Goal: find one of 10 films that contain manganese with a maximum atomic spin moment of 4.3 μB, within 0.1 μB. Candidates are calculated one by one with HSE06 in the unnamed code. Before these calculations, all structures had been relaxed with PBEsol.

The following table gives the known density of states near the Fermi level of the candidates. All values are from earlier calculations.

| candidate | crystal structure | film | DOS within 0.2 eV of the Fermi level (states/eV per atom) |
|---|---|---|---|
| Mn4Fe4N(111) | – | 8 Å, Fe at the surface | 0.3 |
| Mn5Al3Co10Sn2(110) | – | 10 Å, Sn at the surface | 0.3 |
| MnNi3(311) | Cu3Au type | 5.3 Å | 0.3 |
| Mn2ZnO6(10-10) | P-31m | 12.4 Å | 0.1 |
| Ti8Mn4C3O3(110) | – | 7 Å, Mn at the surface | 0.2 |
| Mn3Ga(10-10) | P6_3/mmc | 13.2 Å | 0.4 |
| Ba2TiMnSe6(10-10) | P-3m1 | 6.0 Å | 0.2 |
| Mn5Zn2Al3Co10(110) | – | 10 Å, Zn at the surface | 0.4 |
| NbMnIr2(101) | – | 9 Å, Mn at the surface | 0.6 |
| Mn2Al3B10(10-11) | – | 10 Å, Mn at the surface | 0.1 |

In earlier results for films that contain manganese, the density of states near the Fermi level and the maximum atomic spin moment mostly rise together. A higher density of states near the Fermi level points to a larger maximum atomic spin moment. This guides the search.

First we calculate Mn5Zn2Al3Co10(110). The maximum atomic spin moment is 3.8 μB. Too low. We pick a candidate with a higher density of states near the Fermi level, NbMnIr2(101) (0.6 states/eV per atom). The result is 4.3 μB. This is the one that was looked for. The search stops after two runs.